# Searching crystals that contain tantalum for a target density

Target: a density of 12.558 g/cm³, within 0.300 g/cm³, among 14 crystals that contain tantalum. Candidates are computed one by one using MACE-MPA-0 in MACE. Each candidate with its known mean atomic mass:

| candidate | structure | mean atomic mass (u) |
|---|---|---|
| Hf3TaNbMn | R3m | 144 |
| TaVO4 | P2_1 | 49 |
| Ca2LaTaN4 | I-4m2 | 57 |
| Sr2TaBiO6 | P2_1/c | 66 |
| TaSbO | P2_1/c | 106 |
| SrScTaZnO6 | F-43m | 47 |
| TaCo6W | Fm-3m | 90 |
| HfTaNbC3 | P3m1 | 81 |
| TaPbAsO6 | P312 | 62 |
| BaTaO3 | cubic perovskite | 73 |
| TaCo4W | F-43m | 100 |
| TiTaMoC3 | P3m1 | 60 |
| Ta2C | P-31m | 125 |
| Ta2NbN5 | Cmc2_1 | 66 |

Earlier results for crystals that contain tantalum show that those with a higher mean atomic mass mostly have a higher density, which guides the choice. First up is TiTaMoC3: 9.426 g/cm³. Since the value is too low, we pick TaCo6W with its higher mean atomic mass (90 u) and obtain 12.514 g/cm³. This lies close enough to the target of 12.558 g/cm³, which makes this crystal the answer.